A computational search of crystals that contain lithium for a specified longitudinal speed of sound

We search 10 crystals that contain lithium for one with a longitudinal speed of sound of 3.78 km/s to within 0.10 km/s, computing each candidate in turn with PBEsol in Quantum ESPRESSO. Previous calculations provide the following values of mean nearest-neighbour distance for the candidates:

```
candidate	structure	mean nearest-neighbour distance (Å)
NaLi3Te2	Pn-3m	2.904
LiIn2Pt	Heusler	2.817
LiBiO3	R3c	2.025
Li4Al4SiGe3	P-43m	2.561
LiMgN	half-Heusler	2.150
LiGa3	Cu3Au type	2.817
Li2AgCl3	Immm	2.543
CsLi3Br4	Pm-3m	3.138
CaLi2GeO4	I-42m	1.892
LiGa	Fd-3m	2.662
```

Earlier results for crystals that contain lithium show that a larger mean nearest-neighbour distance mostly goes with a lower longitudinal speed of sound, which guides the choice of candidates.

The search begins with LiMgN. Its calculated longitudinal speed of sound is 9.37 km/s.

The value is too high. Next comes CsLi3Br4, with a larger mean nearest-neighbour distance of 3.138 Å, giving 3.10 km/s.

The last two results, joined by a straight line, point to a mean nearest-neighbour distance of roughly 3.031 Å. NaLi3Te2, with 2.904 Å, is nearest among those left and returns 3.62 km/s.

Since the value lies below the target, we choose LiIn2Pt, a crystal with a smaller mean nearest-neighbour distance (2.817 Å). It returns 3.75 km/s.

This crystal meets the target of 3.78 km/s within the tolerance, so the search stops here.